Matching the density of states near the Fermi level of HfSnTe2Se2 (Pm) to a target by changing the biaxial strain in the (100) plane

At which biaxial strain in the (100) plane does the density of states near the Fermi level of HfSnTe2Se2 (Pm) reach 0.222 states/eV per atom, within 0.002 states/eV per atom? We answer this with LDA calculations in GPAW. The geometries used here come from a prior r2SCAN+D3(BJ) relaxation. The available settings are -2.4, -1.2, 0, +1.2 and +2.4 %. No other settings can be run.

The search begins at 0 %, which gives 0.245 states/eV per atom. The value is above the target. To find the direction, we run at +1.2 % and get 0.280 states/eV per atom. A straight line through the last two runs reaches the target at about −0.8 %. The nearest available setting is −1.2 %. It gives 0.223 states/eV per atom. The target is met within the tolerance, and the search is complete.